# Matching a required minimum direct gap across crystals that contain arsenic

We sought to identify which of 15 crystals that contain arsenic has a minimum direct gap of 3.26 eV, to within 0.06 eV, by calculating the minimum direct gap of one candidate at a time with PBE in FLEUR. All calculations were carried out on structures relaxed beforehand with r2SCAN. The following table gives the known mean atomic mass of each candidate.

| candidate | structure | mean atomic mass (u) |
|---|---|---|
| AlIn2As3 | P3m1 | 80.2 |
| AlInAs2 | Pmn2_1 | 72.9 |
| Al2InSb2As | Cm | 81.2 |
| NaAsSe2 | R-3m | 64.0 |
| Al3InAs4 | P-43m | 61.9 |
| Lu3AsSe3 | R3m | 119.5 |
| Ca2ZnAs2 | I4/mmm | 59.1 |
| AlIn2AsP2 | P3m1 | 65.6 |
| GaBAs2 | R3m | 57.6 |
| AlIn2As2P | I-4m2 | 72.9 |
| Tl3AsSe3 | R3m | 132.1 |
| Al3SbAs2 | I-4m2 | 58.8 |
| GaAlAs2 | Pmn2_1 | 61.6 |
| AlAs | wurtzite | 51.0 |
| BAs | zinc blende | 42.9 |

Earlier data for crystals that contain arsenic suggest that the mean atomic mass and the minimum direct gap vary in opposite directions: where the mean atomic mass is higher, the minimum direct gap is mostly smaller. The choice of candidates followed this pattern.

We began with AlIn2As3, for which the minimum direct gap was calculated to be 0.21 eV. Since the value was too low, BAs was calculated next, its mean atomic mass of 42.9 u being lower. The result was 3.28 eV. As the value lies within the tolerance, this is the crystal sought, found after two runs.